## Search for the biaxial strain in the (001) plane that gives Y6ScGaN8 (P2/m) a target density

At which biaxial strain in the (001) plane does Y6ScGaN8 (P2/m) have a density of 5.76 g/cm³? A deviation of up to 0.03 g/cm³ is accepted. The search uses r2SCAN calculations run in VASP. Runs are possible only at the following settings: -3, -1.5, 0, +1.5 and +3 %.

Run 1: -1.5 %. Result: 5.92 g/cm³.

The last result was too high. It follows from physics that stretching a crystal usually lowers its density. The search accordingly proceeds to 0 %. The run gives 5.78 g/cm³.

The target of 5.76 g/cm³ is met within the tolerance. The search stops here.